The question is at which strain along [110] under uniaxial stress the transverse strain of In2SbAs (P-4m2) reaches 0.20 %, within 0.04 %, and r2SCAN calculations in VASP 6.6.1 are used to find it. The calculations can only be done at -1, -0.5, +0.5 and +1 %, not at values in between.

Starting at +1 %, the calculation yields −0.36 %. The value so far is too low, and since a crystal that is stretched in one direction usually shrinks across it, the next setting to try is −0.5 %, which gives 0.19 %. The result is within the tolerance, which ends the search after two runs.